For HgS (wurtzite), the thickness of a film with (10-10) faces is sought at which the mean nearest-neighbour distance equals 2.4993 Å to within 0.0020 Å. The calculations use PET-MAD-S 1.6 in UPET 0.3.1. Runs can be carried out at the following settings only: 3.7, 7.4, 11 and 14.7 Å.

At 7.4 Å, the first calculation yields 2.4815 Å. This is too low. One run does not show which direction to take, so a second run is made at 3.7 Å. It gives 2.4674 Å. Since the last step went in the wrong direction, 14.7 Å is tried next. The result is 2.5135 Å. The runs at 7.4 Å and 14.7 Å lie on either side of the target. The next run, at 11 Å, gives 2.4983 Å. This agrees with the target of 2.4993 Å within the tolerance. The search stops.